For HfTi2Si3 (Cmmm), the pressure is changed until the lattice parameter c is 11.353 Å, within 0.005 Å. All runs are done with PET-OMat-S in UPET. Only the values 0, 4, 8 and 12 GPa can be sampled in the calculations.

At 0 GPa, the first run gives 11.362 Å. The last value was too high. It is known that pressure usually shortens the lattice parameters. This points to 4 GPa as the next setting. The run gave 11.350 Å. The value is within the tolerance. No further runs are needed. The search took two runs.